This section determines which biaxial strain in the (100) plane brings the volume per atom of Cd3HgSe4 (Pm) to 26.963 Å³ within 0.060 Å³, using LDA in CP2K. Calculations are available only at -3.6, -2.4, -1.2 and 0 %.

The search starts at 0 %, where the result is 27.704 Å³.
It is known that stretching a crystal usually gives it more volume. Given a result that is too high, the search continued with -1.2 %, which gave 27.342 Å³.
From a linear estimate through the last two points, the target lies at about -2.5 %. The next run therefore uses -2.4 % and gives 26.976 Å³.
The result is close enough to 26.963 Å³ to lie within the tolerance, so the search stops here.